Problem: at which shear strain between [110] and [001] does the band gap of Si (diamond) reach 1.00 eV, to within 0.01 eV? We answer this with HSE06 calculations in the unnamed plane-wave code. Keep in mind that calculations are available only at 0, +1.12, +2.25 and +3.38 %, so the answer has to be one of these settings.

The first run, at 0 %, gives 1.13 eV.

Result of the first run, at an extreme setting: too high. Settings on one side are therefore excluded, and +1.12 % is run next. It gives 1.07 eV.

Fitting a straight line to the last two results suggests +2.4 %. Rounding to the nearest available setting, we run +2.25 % and get 1.00 eV.

The result lies within the tolerance, and we are done.